The study searches 8 crystals of space group Cm that contain nitrogen for one with a density of 8.3 g/cm³, within 0.2 g/cm³. We compute the density for one candidate after another, using PET-OMat-S in UPET.

The following table lists the mean atomic mass, known beforehand for every candidate.

| candidate | mean atomic mass (u) |
|---|---|
| Al2PN | 24.74 |
| Al3Ga5N8 | 33.85 |
| Al3B3P2N4 | 19.28 |
| Ga2PN | 46.11 |
| AlGa3In2N6 | 45.82 |
| W5Mo3N8 | 82.44 |
| Y3Sc4N7 | 38.90 |
| In2PN | 68.66 |

Among crystals of space group Cm that contain nitrogen, a higher mean atomic mass mostly goes with a higher density, according to earlier results. The search uses this to pick the next candidate.

Our first calculation, on Ga2PN, returns 4.8 g/cm³.

The result falls short of the target. We therefore pick In2PN, whose mean atomic mass is higher at 68.66 u, and obtain 5.5 g/cm³.

The value falls short, so we move to W5Mo3N8, with a higher mean atomic mass of 82.44 u. It returns 13.4 g/cm³.

The screening stops at this point. For the target of 8.3 g/cm³, the results so far and the guiding rule call for a mean atomic mass between 68.66 u and 82.44 u. None of the candidates still untried lies in that interval. Of the crystals computed, In2PN comes closest, with 5.5 g/cm³.